### A search among crystals that contain lithium for a wanted value of minimum direct gap

The question is which of 9 crystals that contain lithium has a minimum direct gap of 3.214 eV, within 0.100 eV. The minimum direct gap was calculated for one candidate at a time, with r2SCANh in VASP. These values refer to structures relaxed beforehand with PBE. The mean atomic mass of each candidate is already known and is listed below.

| candidate | structure | mean atomic mass (u) |
|---|---|---|
| KLiTe2H2 | Pm | 50.5 |
| K5LiSe3 | P-62m | 48.8 |
| Li4AgCl5 | I4/mmm | 31.3 |
| Li2ClF | P4/mmm | 17.1 |
| LiGaO2 | P6_3/mmc | 27.2 |
| SrLi4TeC | R3m | 36.4 |
| LiCoO2 | R-3m | 24.5 |
| Li2NbCo3O8 | R-3m | 29.4 |
| Li3VO4 | Pmn2_1 | 17.0 |

For crystals that contain lithium, previous results indicate that the mean atomic mass and the minimum direct gap tend to move in opposite directions: where the mean atomic mass is higher, the minimum direct gap is mostly smaller. This informs the order of candidates.

The calculation for Li2ClF, the first candidate, gives 8.114 eV.

That is too high, so the next candidate should have a higher mean atomic mass: K5LiSe3, at 48.8 u. It gave 2.345 eV.

The value is too low. Moving to a lower mean atomic mass, the next candidate was SrLi4TeC, with 36.4 u, and it gave 1.056 eV.

This result for SrLi4TeC runs against the expected trend, so the mean atomic mass cannot be relied on entirely. Since the result is below the target, I chose a crystal with a lower mean atomic mass, namely LiCoO2 (24.5 u), which gave 3.240 eV.

With this result, the crystal sought has been found, after four runs.